Screening crystals of space group P4/mmm by elastic constant C33

We search 14 crystals of space group P4/mmm for an elastic constant C33 of 126.60 GPa, within 10.00 GPa. Candidates are calculated one by one with SevenNet-l3i5 in SevenNet 0.13.0.

From earlier calculations, the candidates have these volumes per atom:

```
candidate   volume per atom (Å³)
Sr2CaSn3O9                  13.7
Fe6CoPt                     12.1
InAgSe                      30.2
HfTiCN                      11.2
Co7Ru                       11.2
Ba2TiWO6                    13.9
Ti2RuMo                     15.1
Mg2ZrHfO6                   13.8
Ba2HfGeO6                   13.8
SrCaCu2O4                   12.8
TaNb4Mo5                    17.0
CaRuSeO2                    16.3
Sr2SbCl                     34.7
ScAlAs2                     19.9
```

Among crystals of space group P4/mmm, those with a larger volume per atom mostly have a lower elastic constant C33, according to earlier results. The search follows this. We start with Co7Ru, which gives 213.78 GPa. We need to come down, so we choose CaRuSeO2, whose volume per atom is larger, at 16.3 Å³. This gives 137.50 GPa. With a straight line through the last two results, we expect the target near a volume per atom of 17.0 Å³. We take TaNb4Mo5 (17.0 Å³) and get 286.92 GPa. The rule of thumb failed for TaNb4Mo5. Its result is further from the target, so volume per atom is not the whole story. The search continues. We need to come down, so we choose ScAlAs2, whose volume per atom is larger, at 19.9 Å³. This gives 126.96 GPa. This crystal fits. No further candidate is needed.